Among 14 crystals of space group I-42d, which one has a volume per atom of 29.7 Å³, within 0.8 Å³? Calculations with PET-OMat-S+D3(BJ) in UPET check one candidate at a time.

The table below gives the known mean atomic mass of each candidate.

```
candidate   mean atomic mass (u)
AlAuTe2                    119.8
Cd2SeS                      84.0
ZnSnP2                      61.5
MgGeAs2                     61.7
Al2BiSb                     96.2
ZnGeP2                      50.0
MgSiN2                      20.1
CdPbAs2                    117.4
BeSiN2                      16.3
ZnPbP2                      83.6
LiAlS2                      24.5
Hf2InPt2Sb                 164.0
LiInS2                      46.5
InAgSe2                     95.2
```

The rule for crystals of space group I-42d is simple. A higher mean atomic mass mostly comes with a larger volume per atom. So mean atomic mass guides the search. The first candidate is ZnSnP2. Its volume per atom comes out as 22.3 Å³. Too low. Next is CdPbAs2, whose mean atomic mass is higher (117.4 u). The result is 29.9 Å³. This is the crystal we were looking for.